**Picking a crystal by band gap among crystals of space group Cm**

Task: among 13 crystals of space group Cm, find one with a band gap of 2.56 eV, within 0.07 eV. Each candidate is calculated separately with r2SCAN+D4 in the unnamed code. The table below lists the formation energy of every candidate, taken from earlier calculations.

| candidate | formation energy (eV/atom) |
|---|---|
| Al5Ga3Sb4As4 | -0.17 |
| Zn2AlAgS3O | -1.17 |
| Ga4SbAs3 | -0.35 |
| AlGaIn2O6 | -2.20 |
| Zn2AlAgSO3 | -1.60 |
| AlGaIn2P4 | -0.48 |
| AlGa2Cd3Bi3Te3 | -0.25 |
| GaCdCuS3 | -0.76 |
| Al2GaTl3TeSe5 | -0.53 |
| Al4SbAs3 | -0.49 |
| Ba4Cu2S3O3 | -1.88 |
| In4SbAs3 | -0.31 |
| AlGaAsP | -0.58 |

To pick the next candidate, we use a trend seen in earlier results for crystals of space group Cm: a higher formation energy mostly comes with a smaller band gap.

First, AlGaAsP is calculated, giving 1.78 eV. Too low. A lower formation energy is needed, so Zn2AlAgS3O (-1.17 eV/atom) is next, giving 1.62 eV. The result for Zn2AlAgS3O moved away from the target, against the rule of thumb, so formation energy is not all that counts. The search goes on. Since the result is too low, we pick a crystal with a lower formation energy, namely Ba4Cu2S3O3 (-1.88 eV/atom), and get 0.25 eV. Moving to Ba4Cu2S3O3 took the value away from the target. Since formation energy does not tell the whole story, the search continues. With the value below the target, AlGaIn2O6 is chosen for its lower formation energy of -2.20 eV/atom. It yields 2.55 eV. The search among the candidates therefore ends with this crystal, whose result lies within the tolerance.